The aim is to find the share of In replaced by Al at which the longitudinal speed of sound of InAs (zinc blende) reaches 4.49 km/s, within 0.07 km/s. This is determined by calculations with PBEsol in VASP. Calculations are available only at the following settings: 0, 25, 50, 75 and 100 %.

Starting at 0 %, the calculation returns 4.03 km/s.

The first run used the extreme setting at one end of the available range, and its value was already too low. Only settings on one side of it could therefore raise the value, and the next run used 50 %, which gave 4.72 km/s.

A straight line through the last two runs reaches the target at about 33 %. The nearest available setting is 25 %, which gives 4.36 km/s.

The search ends without a match. The settings 25 % and 50 % are adjacent, and their results bracket the target of 4.49 km/s, yet both fall outside the tolerance. The closest result, 4.36 km/s, belongs to 25 %. A straight line between the two results meets the target at approximately 34 %.